Which of 9 crystals that contain nitrogen has a density of 15.6 g/cm³, within 0.3 g/cm³? We calculate the density one candidate at a time with LDA in the unnamed plane-wave code. For all candidates, the mean atomic mass is available beforehand:

| candidate | structure | mean atomic mass (u) |
|---|---|---|
| Al2In4PN5 | P3m1 | 51 |
| In4SbN3 | P-43m | 78 |
| Y3InN4 | Pm-3m | 55 |
| MgCN2 | R-3m | 16 |
| Al3B5N8 | P3m1 | 15 |
| TaN | WC type | 97 |
| BN | zinc blende | 12 |
| ZrWSiN | R3m | 79 |
| Ga2IN | P-6m2 | 70 |

Prior data on crystals that contain nitrogen link a higher mean atomic mass with a higher density in most cases. This relation directs the search.

We start with Ga2IN, which gives 5.7 g/cm³. The value is too low. Next comes TaN, with a higher mean atomic mass of 97 u, giving 15.5 g/cm³. With the target of 15.6 g/cm³ met, this crystal is the one sought, found after two runs.